Goal: a mean nearest-neighbour distance of 1.93 Å for ZnSnO3 (R-3), within 0.01 Å, by adjusting the thickness of a film with (0001) faces. All runs use PBEsol in Quantum ESPRESSO. The available settings are 4.7, 9.4, 14 and 18.7 Å. I cannot run the calculation at any other value.

At 18.7 Å, the first calculation yields 2.00 Å. Because the first run, at the end of the range, gave a value that was too high, I could only move in one direction. I chose 14 Å and obtained 1.99 Å. The direction was right, but the step fell short, so the next run is at 4.7 Å. It yields 1.93 Å. With that, the target is met and no further runs are needed.